We go through 11 crystals of space group R3m one at a time, computing the bulk modulus with SevenNet-l3i5+D3(BJ) in SevenNet 0.13.0, until one lands within 6.0 GPa of 211.6 GPa. Below, the table gives each candidate with its mean nearest-neighbour distance from earlier calculations.

```
candidate   mean nearest-neighbour distance (Å)
Cs2GeI3Cl3                                2.800
MgHgTeSe                                  2.659
Mg2SbI                                    2.720
Cs2PbI3Cl3                                2.999
BaSrSO                                    2.796
AlIn3Sb2P2                                2.612
Si4GeC5                                   1.891
In5AsP4                                   2.558
ZnHgTeSe                                  2.558
Cs2SnI3Cl3                                2.917
MgScGaO4                                  1.976
```

The choice follows a trend from earlier results: in crystals of space group R3m, the mean nearest-neighbour distance and bulk modulus mostly move in opposite directions, so a larger mean nearest-neighbour distance points to a lower bulk modulus. Starting candidate ZnHgTeSe. Result: 48.1 GPa. That is too low, so we move to a crystal with a smaller mean nearest-neighbour distance: Si4GeC5, at 1.891 Å. It gives 215.1 GPa. The result meets the target of 211.6 GPa, so this crystal is the answer.